**Selecting among crystals of space group P-62m by elastic constant C12**

We seek, among 10 crystals of space group P-62m, a crystal whose elastic constant C12 equals 202.9 GPa to within 5.0 GPa, calculating the elastic constant C12 of each candidate in turn with the unnamed code using PBEsol.

Earlier calculations provide the formation energy for every candidate, as summarised below.

```
candidate	formation energy (eV/atom)
TaMoSi	-0.58
YCdPd	-0.70
Rh5Mo	-0.18
ThK2F6	-3.62
HfTiSi	-0.81
Zr3Ti3SiGe2	-0.85
Zr3Al3Ag2Pd	-0.48
TiPdSi	-0.89
TiNiGe	-0.72
Pt5Mo	-0.19
```

Earlier results for crystals of space group P-62m show that those with a higher formation energy mostly have a higher elastic constant C12, and this trend guided the choice of candidates.

The first candidate is Zr3Ti3SiGe2, whose elastic constant C12 comes out as 74.9 GPa.

Since the target is undershot, the next candidate is Rh5Mo, whose formation energy is higher at −0.18 eV/atom, and it returns 199.9 GPa.

This value matches the target of 202.9 GPa within the tolerance, so this crystal is the one sought.